We look among 10 crystals that contain carbon for an estimated Vickers hardness of 7.29 GPa, within 0.30 GPa. The estimated Vickers hardness is computed for a single candidate at a time, using PET-OMAD-S in UPET. Earlier calculations supply one number per candidate: its formation energy. The table gives these numbers.

```
candidate   structure  formation energy (eV/atom)
Si3Ge4Sn2C       Imm2                        0.26
Si3GeC2         I-4m2                        0.11
Si9GeC2            Cm                        0.16
Si8SnC3            Cm                        0.14
Si10GeC            Cm                        0.12
Si9C             Imm2                        0.09
GeSn2C           P3m1                        0.63
Ge7C             C2/m                        0.24
Ge4SnC          I-4m2                        0.45
Si3GeC2          C222                        0.18
```

A rule of thumb guides the next pick. In earlier results for crystals that contain carbon, those with a higher formation energy mostly have a lower estimated Vickers hardness.

1. First up is Si3GeC2 (I-4m2), with an estimated Vickers hardness of 11.68 GPa.
2. To bring the value down, we need a higher formation energy. Ge7C has 0.24 eV/atom and gives 7.12 GPa.

That is close enough to 7.29 GPa. The search among the crystals ends here.